One of 12 crystals that contain tellurium is wanted whose transverse speed of sound is 1.92 km/s within 0.04 km/s. The transverse speed of sound comes from MACE-MPA-0 runs in MACE, one crystal per run. The mean atomic mass of each candidate, known beforehand, is listed below.

| candidate | structure | mean atomic mass (u) |
|---|---|---|
| DyTlTeSe | R3m | 143 |
| Ge4TeS3 | Pm-3m | 64 |
| Mg4Te3Se | P-4m2 | 70 |
| ZrSnTe | P4/nmm | 113 |
| LiInTe2 | P3m1 | 94 |
| Zn6TeSe2S3 | P3m1 | 65 |
| Mg2Zn2Te3Se | R3m | 80 |
| Y4TeSeO4 | Cmmm | 63 |
| Mn2TeSe | R3m | 79 |
| Mg4ZnHg3Te6Se2 | Cm | 105 |
| TlAgTe | Pnma | 147 |
| PdPt3Te7Se | P1 | 139 |

Earlier results for crystals that contain tellurium show that those with a higher mean atomic mass mostly have a lower transverse speed of sound. This guides the choice of candidates. Mn2TeSe comes first and gives 1.78 km/s. The value falls short of the target, so the next candidate has a lower mean atomic mass. Mg4Te3Se, at 70 u, gives 1.93 km/s. The crystal fits the target 1.92 km/s. The search is finished.